### Search for the biaxial strain in the (0001) plane that gives SnPbSbCl (R3m) a target density

At which biaxial strain in the (0001) plane does SnPbSbCl (R3m) have a density of 6.692 g/cm³? A deviation of up to 0.005 g/cm³ is accepted. The search uses PBEsol calculations run in VASP 6.6.1. No runs can be made at settings other than -1, 0, +1 and +2 %.

The first setting is 0 %. It yields 6.758 g/cm³.
The last result was too high. It follows from physics that stretching a crystal usually lowers its density. The search accordingly proceeds to +1 %. The run gives 6.722 g/cm³.
By a straight line through the last two points, the target lies near +1.8 %. +2 % is the nearest setting available. It yields 6.693 g/cm³.
This lies within the tolerance. The search ends after three runs.